Calculations with TPSS in Quantum ESPRESSO are made, candidate by candidate, to find which of 12 crystals that contain tantalum reaches a density of states near the Fermi level of 1.2 states/eV per atom within 0.1 states/eV per atom. Structural relaxation had been carried out separately, with r2SCAN, prior to these calculations. The table below lists the known mean atomic mass of each candidate.

```
candidate,structure,mean atomic mass (u)
TaSiC2,P6_3mc,58.3
TiTaNb2Cu4,P4mm,83.6
TaMo7,C2/m,106.6
Ta2Nb4C3,C2/m,85.5
TiTaSi2,P-6m2,71.2
TaAg3,Cu3Au type,126.1
Ta4WN5,P-6m2,97.8
Ba2TiTaO6,P4/mmm,59.9
TaW3,Cu3Au type,183.1
TaP,rock salt,106.0
TaW,Cmm2,182.4
TaW2Mo2,C2/m,148.1
```

A trend is known from earlier results for crystals that contain tantalum: a higher mean atomic mass mostly goes with a higher density of states near the Fermi level. It is applied here to guide the choice.

1. For Ta2Nb4C3, the first candidate, a density of states near the Fermi level of 0.3 states/eV per atom is obtained.
2. With the result too low, TaW2Mo2 is calculated next, as its mean atomic mass of 148.1 u is higher. The value obtained is 0.4 states/eV per atom.
3. A higher mean atomic mass is sought because the last value is too low. The candidate TaW3 (183.1 u) is taken and gives 1.4 states/eV per atom.
4. A straight-line estimate through the last two results gives a mean atomic mass of about 176.1 u. The nearest remaining candidate, TaW at 182.4 u, yields 0.7 states/eV per atom.

For the target of 1.2 states/eV per atom, the mean atomic mass of the wanted crystal is placed between 182.4 u and 183.1 u by the results so far and the search rule. No remaining candidate was found in this range. Of the four runs made, the closest result was given by TaW3, at 1.4 states/eV per atom.